### Finding the pressure that sets the lattice parameter a of TiNbSiC (R3m)

The target is a lattice parameter a of 3.0754 Å for TiNbSiC (R3m), within 0.0030 Å. The setting to vary is the pressure. Each run uses PBE in VASP. The available settings are 0, 2.5, 5 and 10 GPa, and no others.

The calculation at 10 GPa comes first. It gives 3.0266 Å. So far the value is too low. Since pressure usually shortens the lattice parameters, we move to 2.5 GPa. The result is 3.0668 Å. A straight line through the last two runs reaches the target at about 0.9 GPa. The nearest available setting is 0 GPa. It gives 3.0819 Å. Settings 0 GPa and 2.5 GPa are neighbours. The target 3.0754 Å lies between their results. Neither result is close enough. 0 GPa comes closest, with 3.0819 Å. On a straight line between the two, the target is reached at about 1.1 GPa.